## Finding the strain along [111] under uniaxial stress at which AlAs (zinc blende) reaches a target volume per atom

We want to know at which strain along [111] under uniaxial stress the volume per atom of AlAs (zinc blende) comes to 22.972 Å³, allowing 0.010 Å³ either way. PBEsol calculations in GPAW will tell us. Keep in mind that runs exist for -1, -0.5, 0, +0.5 and +1 % only.

Starting at -0.5 %, we obtain 22.900 Å³. The current value is too low. We know that stretching a crystal usually gives it more volume. That points to +0.5 % as the next setting, and it gives 23.031 Å³.

From a straight line through the last two points, the target should lie near +0.05 %. The closest setting we can use is 0 %, and there the result is 22.965 Å³. This is within the tolerance, so the search ends here.

All runs so far are summarised below, listed in the order in which they were made.

```
strain (%)  volume per atom (Å³)
-0.5                      22.900
0.5                       23.031
0                         22.965
```